Among 9 crystals of space group P4/mmm that contain germanium, we look for one whose formation energy equals -0.5293 eV/atom within 0.0800 eV/atom. MACE calculates the formation energy at the MACE-MPA-0 level for one candidate at a time.

Earlier calculations supply the volume per atom for every candidate. The table collects these values.

| candidate | volume per atom (Å³) |
|---|---|
| Al2Pd9Ge | 15.13 |
| CuGe3TeSe3 | 22.24 |
| Nd2HgGeO6 | 13.69 |
| Ge2SnSe3 | 24.32 |
| Ge2SnS3 | 21.90 |
| Ge2SnTe3 | 28.97 |
| La2HgGeO6 | 13.84 |
| Ge2TeS | 23.82 |
| Sc2ZnGeO6 | 10.79 |

For crystals of space group P4/mmm that contain germanium, earlier results link a larger volume per atom to a higher formation energy in most cases, and the search follows this trend.

The search begins with Nd2HgGeO6. Its formation energy comes out at -1.9160 eV/atom.

To raise the value, we pick a crystal with a larger volume per atom, Ge2TeS at 23.82 Å³. It gives -0.0862 eV/atom.

From the last two results, a linear estimate gives a volume per atom of about 21.37 Å³. The closest candidate left is Ge2SnS3 (21.90 Å³), which gives -0.2480 eV/atom.

To bring the value down, we pick a crystal with a smaller volume per atom, Al2Pd9Ge at 15.13 Å³. It gives -0.5345 eV/atom.

This crystal fits the target of -0.5293 eV/atom, and the search stops here.